At which pressure does Cs2InAuCl6 (Pmn2_1) reach a band gap of 1.87 eV, within 0.02 eV? We answer this with LAK calculations in VASP. Geometries were relaxed with PBE before the runs reported here. Any run has to use one of 0, 2, 4 and 8 GPa.

The first run, at 0 GPa, gives 1.38 eV.

Since the opening run used a limiting setting and its value was too low, only one side is left to try. Running 4 GPa next gives 1.59 eV.

A straight line through the last two runs reaches the target at about 9.3 GPa. The nearest available setting is 8 GPa, which gives 1.86 eV.

This lies within the tolerance of the target, so the search ends after three runs.